**Ca2In2O5 (Ima2): biaxial strain in the (001) plane required for a target minimum direct gap**

At which biaxial strain in the (001) plane does the minimum direct gap of Ca2In2O5 (Ima2) come to 0.974 eV, within 0.007 eV? This is determined with PBE in CP2K 2026.2. Computations were restricted to -1, -0.5, 0, +0.5 and +1 %.

We start at +1 %, which gives 0.916 eV. The value from the first run, made at an extreme setting, is below the target. The search therefore moves to the settings on one side, starting with +0.5 %, which gives 0.954 eV. The result moved toward the target without reaching it, so we continue to 0 %, which gives 0.989 eV. Neither 0 % nor +0.5 %, which are neighbours among the available settings, gives a result within tolerance, although the target 0.974 eV lies between their results. Of the two, 0 % is closer, with 0.989 eV. A linear estimate places the target at about +0.21 %.